### Screening crystals of three elements by transverse speed of sound

The task is to find, among 10 crystals of three elements, one with a transverse speed of sound of 1.906 km/s, to within 0.070 km/s. Each candidate needs its own PET-OMAD-S calculation in UPET.

Earlier calculations give the mean nearest-neighbour distance for every candidate. We collect these values in the following table.

```
candidate     structure  mean nearest-neighbour distance (Å)
LiGaC      half-Heusler                               2.1384
NaCdSb           P4/nmm                               3.0189
Ga3InAs4          P-4m2                               2.4823
LiYS2              R-3m                               2.6921
TaNbW2           P4/mmm                               2.7794
GaMo6P             Pm-3                               2.4880
TaAl2W5           P-4m2                               2.5614
Ga5Sb4As            R3m                               2.5842
CsLaS2             R-3m                               3.0489
HfInCu2         Heusler                               2.7356
```

We pick candidates with a simple rule that holds for crystals of three elements: a larger mean nearest-neighbour distance usually comes with a lower transverse speed of sound. You start with Ga3InAs4, which gives 2.430 km/s. Since the value exceeds the target, TaAl2W5 comes next, with a larger mean nearest-neighbour distance of 2.5614 Å. It gives 2.758 km/s. Contrary to the rule, TaAl2W5 moves away from the target. So the mean nearest-neighbour distance is only part of the picture, and the search goes on. Since the value exceeds the target, TaNbW2 comes next, with a larger mean nearest-neighbour distance of 2.7794 Å. It gives 1.933 km/s. The value is close enough to 1.906 km/s, so this crystal is the answer.